**Searching crystals that contain sulfur for a chosen band gap**

Among 12 crystals that contain sulfur, we search for one whose band gap equals 1.194 eV to within 0.080 eV. Each candidate is calculated in turn with r2SCAN+D3(BJ) in GPAW 26.7.0. The crystal structures entering these calculations had been relaxed with PBEsol in a prior step. We start from the mean atomic mass of the candidates, which is known and listed here.

| candidate | mean atomic mass (u) |
|---|---|
| NaInS2 (R-3m) | 50.5 |
| ZnS (wurtzite) | 48.7 |
| Zn2SeS (Cm) | 60.4 |
| Al2SeS (Pmn2_1) | 41.2 |
| MgCd3S4 (P-4m2) | 61.2 |
| Ba4S3O (Pm-3m) | 82.7 |
| CdHgSeS (P3m1) | 106.0 |
| ZnHg3TeSe2S (Pm) | 123.1 |
| CdS (wurtzite) | 72.2 |
| MgHgS2 (P6_3mc) | 72.3 |
| BeHgS2 (P6_3mc) | 68.4 |
| Cd2HgSeS2 (P3m1) | 94.8 |

Earlier results for crystals that contain sulfur show that those with a higher mean atomic mass mostly have a smaller band gap. This trend guides the choice among the candidates.

Starting with ZnHg3TeSe2S, we obtain a band gap of 0.000 eV. Since the value is too low, we move to a crystal with a lower mean atomic mass, namely Cd2HgSeS2 at 94.8 u. Its result is 0.622 eV. A straight line through the last two results puts the target at a mean atomic mass of about 68.8 u. Among the remaining candidates, BeHgS2 comes nearest, at 68.4 u, and it gives 1.246 eV. The search thus ends with this crystal, which matches the target of 1.194 eV within the tolerance. In total it took three runs.